Finding a crystal with a set band gap among crystals that contain lead

Candidates: 9 crystals that contain lead. Target band gap: 1.587 eV, within 0.090 eV. Method: LDA in VASP, one candidate at a time. The geometries are rev-vdW-DF2-relaxed.

For every candidate, the mean atomic mass is already known:

```
candidate           mean atomic mass (u)
AlPd3Pb2I2 (Imm2)                 126.81
TiPbTe3 (R3m)                     127.57
BePbF4 (Pnma)                      48.70
TiPbCl6 (R3)                       58.47
AlPd3Pb2Cl2 (Imm2)                103.94
GePbS3 (P2_1/c)                    75.20
PbBr2 (Pnma)                      122.34
AlPd3Pb2Br2 (Imm2)                115.06
PbBrF (P4/nmm)                    102.03
```

Earlier results cover crystals that contain lead. In these, the band gap is mostly smaller where the mean atomic mass is higher. The search uses this as a guide.

The first candidate is AlPd3Pb2Br2. Its band gap comes out at 0.000 eV.

This undershoots. The search turns to GePbS3, whose mean atomic mass is lower at 75.20 u. The result is 1.591 eV.

This crystal fits the requirement. No further candidates are needed.